**Selecting among crystals that contain chlorine by volume per atom**

Among 12 crystals that contain chlorine, one with a volume per atom of 10.8 Å³, within 0.8 Å³, is sought. Calculations use r2SCAN in the unnamed plane-wave code, one candidate per run.

The candidates, with their known mean atomic mass:

| candidate | structure | mean atomic mass (u) |
|---|---|---|
| NbGaCl6 | R-3 | 46.92 |
| Ca5Br8Cl2 | P4/n | 60.70 |
| K2BrCl | P4/mmm | 48.39 |
| CuCl | zinc blende | 49.50 |
| Cs2PtCl4 | P4/mmm | 86.10 |
| LiH2ClO | Cmcm | 12.08 |
| Ag2BrCl | P-4m2 | 82.77 |
| Cs6BrCl3O | R-3c | 90.88 |
| Cs2LiYCl6 | Fm-3m | 57.44 |
| Cs2BrCl | R-3m | 95.29 |
| CsSrCl3 | cubic perovskite | 65.38 |
| Ag4BrCl3 | P-43m | 77.22 |

Among crystals that contain chlorine, a higher mean atomic mass has mostly gone with a larger volume per atom in earlier results. The search uses this to choose candidates.

Starting with CsSrCl3, the calculated volume per atom is 36.4 Å³. LiH2ClO follows, chosen for its lower mean atomic mass of 12.08 u. Result: 11.1 Å³. With this result inside the tolerance, this crystal is the answer. The search ends.